# Biaxial strain in the (10-10) plane needed for the target density of MnFe3Co2 (P-3m1)

Goal: the biaxial strain in the (10-10) plane at which the density of MnFe3Co2 (P-3m1) reaches 8.304 g/cm³, within 0.010 g/cm³. Calculations with PET-OMat-S in UPET 0.3.1 answer this. Runs are possible only at -1, 0, +1 and +2 %.

At −1 %, the first run gives 8.482 g/cm³. The value so far is too high. Since stretching a crystal usually lowers its density, the next run used +1 %, which gave 8.300 g/cm³. This is close enough to the target, and the search ends after two runs. Exactly 8.304 g/cm³ would follow at about +0.96 %, interpolating between the runs.